For AlGa3Sb3As (P3m1), the biaxial strain in the (10-10) plane giving a strain normal to the plane of -0.68 % within 0.10 % is located with MACE-MPA-0 calculations in MACE. Only -2, -1, +1 and +2 % are supported as settings for new runs.

Starting at -1 %, the result is 0.76 %. It is known that a crystal that is stretched in a plane usually gets thinner across it. With the current value too high, +2 % was therefore chosen next, and -1.40 % was obtained.

The linear estimate based on the last two runs is +1.0 %. Taking the nearest available setting, +1 %, yields -0.72 %. Since the target is reached within the tolerance, the search is complete.